# Which biaxial strain in the (001) plane gives Ba2ZrTiO6 (Fm-3m) the right volume per atom

The question here is at which biaxial strain in the (001) plane the volume per atom of Ba2ZrTiO6 (Fm-3m) reaches 14.27 Å³, within 0.04 Å³. We'll answer it with PET-OMat-S calculations in UPET. Keep in mind that the choices are -2, -1, 0, +1 and +2 %. We can't do a run at any other setting.

Our first run is at 0 %, and it comes out at 14.10 Å³. So far the result is too low. The physics helps here: stretching a crystal usually gives it more volume. Following that, we pick +1 %, which comes out at 14.29 Å³. That lands inside the tolerance around the target of 14.27 Å³, so we stop.